The aim is to find the biaxial strain in the (100) plane at which SnSe (Pnma) has a band gap of 0.43 eV, within 0.02 eV. The runs use rev-vdW-DF2 in VASP 6.6.1. The possible settings are -2.4, -1.2, 0, +1.2 and +2.4 %. Values between them were not calculated.

The search starts at 0 %. This gives 0.53 eV. The value is too high. With only one run, the direction is unclear. A run at -1.2 % gives 0.42 eV.

The value is within the tolerance of the target, so the search stopped. Between the runs, an interpolation puts exactly 0.43 eV at about -1.09 %.